Among 10 single layers that contain tellurium, a crystal with an ionisation energy of 5.034 eV (tolerance 0.030 eV) is sought. Each candidate is calculated separately with LDA in VASP. Structures used in these calculations had been relaxed with r2SCAN. Table: band gap of each candidate, taken from earlier calculations.

| candidate | band gap (eV) |
|---|---|
| BiSbTe2S | 0.7 |
| WTeSe | 1.3 |
| GaIn5Te6 | 1.3 |
| BiSbTe2Se | 0.6 |
| Bi2Sb2Te4SeS | 0.6 |
| MoTeSe | 1.2 |
| CdMoTeO6 | 3.3 |
| Ga4TeSeS2 | 1.7 |
| WTe2 | 1.0 |
| Ga2TeS | 1.6 |

Among single layers that contain tellurium, a larger band gap has mostly gone with a higher ionisation energy in earlier results. The next candidate is chosen on this basis.

1. The first candidate is WTeSe. Its ionisation energy is 5.133 eV.
2. The value is too high. MoTeSe, with its smaller band gap of 1.2 eV, is calculated next and yields 5.323 eV.
3. The value for MoTeSe deviates from the trend expected from its band gap. Factors other than band gap evidently contribute. The search goes on. To lower the result, WTe2 is chosen, whose band gap is smaller (1.0 eV). Its value is 5.030 eV.

The value lies within the tolerance around the target of 5.034 eV, so this crystal is the one sought.